**The biaxial strain in the (0001) plane at which AlGaO3 (R-3) reaches a desired in-plane stress**

At which biaxial strain in the (0001) plane does the in-plane stress of AlGaO3 (R-3) reach -16.4 GPa, within 2.0 GPa? Calculations with PBEsol in VASP answer this. Each candidate setting must come from this list: -3, -1.5, +1.5 and +3 %.

The first run, at -1.5 %, gives -8.0 GPa.

The value so far is too high. Since more stretching needs more tensile stress, the next run moves to -3 %, which gives -16.8 GPa.

That is within the tolerance, so the search stops here.

Between the runs, an interpolation puts the exact target of -16.4 GPa at about -2.93 %.